Reaching a chosen band gap in MoN2 (P-6m2) by adjusting biaxial strain in the (0001) plane

At which biaxial strain in the (0001) plane does the band gap of MoN2 (P-6m2) reach 0.88 eV, within 0.02 eV? To answer this, calculations with TPSS in Quantum ESPRESSO are run at several settings. The structures used here were not relaxed with the same method but had been relaxed beforehand with r2SCAN. For this question we are restricted to runs at 0, +0.75, +1.5 and +2.25 %.

A first calculation at 0 % returns 0.93 eV. With the first setting at the end of the range giving a value that is too high, there is only one direction left in which to look. The search therefore continues with +1.5 %, which yields 0.78 eV.

A straight line through the last two runs reaches the target at about +0.50 %. The nearest available setting is +0.75 %, and there the result is 0.85 eV. No available setting reaches the target. The two neighbouring settings 0 % and +0.75 % bracket 0.88 eV, yet both results miss it by more than the tolerance. Of these, +0.75 % comes closest with 0.85 eV, and a linear interpolation places the target at about +0.47 %.